The question here is which of 8 crystals of space group Amm2 has a mean nearest-neighbour distance of 1.82 Å, within 0.02 Å. We calculate the mean nearest-neighbour distance one candidate at a time with GFN1-xTB in tblite.

The table below gives the mean atomic mass of each candidate, which we know in advance.

| candidate | mean atomic mass (u) |
|---|---|
| Al3BP4 | 27.0 |
| B4AsP2N | 24.3 |
| Ga4SbAs3 | 78.2 |
| Ga4As3P | 66.8 |
| In4As3P | 89.4 |
| Ge5C3 | 49.9 |
| Al4As3P | 45.5 |
| Ga3InAs3P | 72.5 |

Earlier results for crystals of space group Amm2 show that those with a higher mean atomic mass mostly have a larger mean nearest-neighbour distance, and we use this to guide the choice. Starting with Ge5C3, the mean nearest-neighbour distance is 2.03 Å. The result exceeds the target, so a lower mean atomic mass is needed. Al3BP4 has 27.0 u and gives 2.24 Å. That went the wrong way: Al3BP4 took us away from the target. The mean atomic mass is only a rough guide. As the value is too high, I went on to B4AsP2N, whose mean atomic mass of 24.3 u is lower. The calculation gives 1.81 Å. We can stop here. B4AsP2N comes out at 1.81 Å, which is on target, after three runs.